### Strain along [111] under uniaxial stress as a means of fixing the transverse strain of InTe (rock salt)

For InTe (rock salt), the strain along [111] under uniaxial stress is sought that gives a transverse strain of -0.4 %, with a tolerance of 0.1 %. All runs use PBEsol in GPAW 26.7.0. Only the settings -2.4, -1.2, +1.2 and +2.4 % are available for the calculations.

First setting: -2.4 %. Result: 0.9 %.

At this stage the result is too high, and a crystal that is stretched in one direction usually shrinks across it. Setting +1.2 % is therefore run next. It gives -0.4 %.

This meets the target of -0.4 % within the tolerance, and the search stops here.